The question here is which biaxial strain in the (001) plane brings the mean nearest-neighbour distance of Fe2CoNi (P4/mmm) to 2.4587 Å within 0.0005 Å, and we address it with PBE in Quantum ESPRESSO 7.5. Runs were possible at -1, -0.5, 0, +0.5 and +1 % and at no other settings, which limits the question to these points.

At 0 %, the initial run gives 2.4643 Å. The value so far was too high. Because stretching a crystal usually moves its atoms apart, the next run used −0.5 %, which gave 2.4616 Å. Drawing a straight line through the last two results places the target near −1.04 %. The run at −1 %, the nearest possible setting, gives 2.4589 Å. This meets the target of 2.4587 Å within the tolerance, and the search stops.

Each run described in this section appears in the table below, arranged in the order in which it was made.

\begin{tabular}{lr}
\hline
strain (\%) & mean nearest-neighbour distance (Å) \\
\hline
0 & 2.4643 \\
-0.5 & 2.4616 \\
-1 & 2.4589 \\
\hline
\end{tabular}